**Finding a crystal with a set minimum direct gap among crystals of space group C2**

The target is a minimum direct gap of 1.40 eV, within 0.10 eV. The candidates are 8 crystals of space group C2. Each run uses SCAN in VASP on one candidate. Before these calculations, all structures were relaxed with PBE.

The following table gives the mean atomic mass of each candidate, known beforehand.

```
candidate  mean atomic mass (u)
Ge3Se2O4                  48.87
Si2GeSnO8                 31.29
Au2AsPO8                  52.32
AlInN2O8                  24.82
ScAlN2O8                  19.00
LuYSi2O7                  39.28
Sn3Se2O4                  64.23
CdHg2Te3                 149.40
```

Within crystals of space group C2, the minimum direct gap is mostly smaller where the mean atomic mass is higher. This rule from earlier results directs the search. The first run is for CdHg2Te3. It gives 0.94 eV. The value is below the target. The next candidate should have a lower mean atomic mass. Sn3Se2O4 has 64.23 u, and it gives 1.24 eV. The target is higher than this. A lower mean atomic mass is needed. Au2AsPO8, with 52.32 u, yields 2.21 eV. The mean atomic mass of the wanted crystal is expected between 52.32 u and 64.23 u. This follows from the results so far and the rule used in the search. No untried candidate falls between these values. The search closes after three runs. The nearest result is that of Sn3Se2O4, at 1.24 eV.